Our target is a maximum zone-centre phonon frequency without LO shift of 763.06 cm⁻¹ for Ta2O5 (Cmmm), within 5.00 cm⁻¹. We vary the biaxial strain in the (001) plane and calculate each setting with r2SCAN in the unnamed code. We restrict the search to 0, +0.75, +1.5 and +2.25 %, since these are the only settings at which a run is possible.

We start with 0 % and obtain 858.64 cm⁻¹. Our first choice is the setting at one end of the range, and the result is too high. Only one side is left to search. We continue with +0.75 %, which gives 825.96 cm⁻¹. We fit a straight line to the last two runs and read off about +2.19 %. The run at +2.25 %, nearest to that, gives 765.08 cm⁻¹. The result matches 763.06 cm⁻¹ within the tolerance, which ends the search.